We now use MACE and MACE-MPA-0 to find out at what strain along [100] under uniaxial stress the mean nearest-neighbour distance of La2Co3 (Cmce) comes to 2.6195 Å, allowing a tolerance of 0.0008 Å. You cannot pick any setting you like, though. A run can be carried out at 0, +1, +2 and +3 % only.

We begin at 0 %, which gives 2.6357 Å. Our first run sat at one end of the range of settings, and the value it gave was too high. The only way forward is towards the other end, so we try +2 % next and obtain 2.6274 Å.

The last step went the right way but not far enough, so we go further, to +3 %. This gives 2.6200 Å. This lies within the tolerance, so the search is finished after three runs.